For Ba2Sn3PbO9 (P4/mmm), the pressure giving a lattice parameter c of 12.264 Å within 0.010 Å is sought through r2SCAN calculations in VASP 6.6.1. Within this study, simulations are restricted to 0, 2.5, 5, 7.5 and 10 GPa.

The first run, at 0 GPa, gives 12.346 Å. Physical reasoning sets the next step: pressure usually shortens the lattice parameters. As the value is too high, the search continues at 2.5 GPa and obtains 12.285 Å. The last step went the right way but not far enough, so 7.5 GPa is next. It gives 12.175 Å. The target lies between the results at 2.5 GPa and 7.5 GPa, so 5 GPa is tried next. It gives 12.229 Å. Between the adjacent settings 2.5 GPa and 5 GPa, the results enclose the target of 12.264 Å. Neither lies within the tolerance, however. The best available setting is 2.5 GPa, giving 12.285 Å. A linear estimate puts the target at roughly 3.4 GPa.